At which share of Te replaced by S does the lattice parameter b of Mg3CdTe3Se (Pmm2) reach 9.036 Å, within 0.040 Å? I answer this question with PET-MAD-S 1.6 calculations in UPET 0.3.1. I can only run the calculation at the following settings: 0, 33.3, 66.7 and 100 %.

A run at 33.3 % comes first, and it yields 8.730 Å.

Since the result lies below the target and one run says nothing about the direction, I add a run at 0 %, which gives 9.019 Å. The result is close enough to the target, so I end the search after two runs.